Selecting from crystals that contain arsenic for a required mean nearest-neighbour distance

Using PBEsol in VASP, we calculate the mean nearest-neighbour distance of 9 crystals that contain arsenic one after the other until one of them comes within 0.0200 Å of 2.8635 Å. The mean atomic mass is known beforehand for all candidates and is given in the following table.

```
candidate     structure  mean atomic mass (u)
Ga4B2SbAsP4        C222                 51.76
SrLiAs            P-6m2                 56.49
LaRu2As2         I4/mmm                 98.18
Ga5As2P3          I-4m2                 59.14
Mo3As2P             R32                 78.11
Ga4InSbAs4          R3m                 81.52
AlGaIn2As2P2       Fmm2                 67.27
DyAs          rock salt                118.71
InAu2As2P          P3m1                114.93
```

In crystals that contain arsenic, as earlier results show, the mean nearest-neighbour distance is mostly larger when the mean atomic mass is higher. This served as our guide in the search.

1. The first candidate is SrLiAs, and its mean nearest-neighbour distance comes out as 2.7813 Å.
2. The last result falls short, so we go to AlGaIn2As2P2, where the mean atomic mass is higher (67.27 u). The calculation gives 2.4495 Å.
3. AlGaIn2As2P2 did not behave as the rule of thumb predicts, so the mean atomic mass is not all that counts. The search continues from here. To bring the value up, we take DyAs, which has a higher mean atomic mass (118.71 u). This gives 2.8645 Å.

Since this crystal meets the target, we stop here.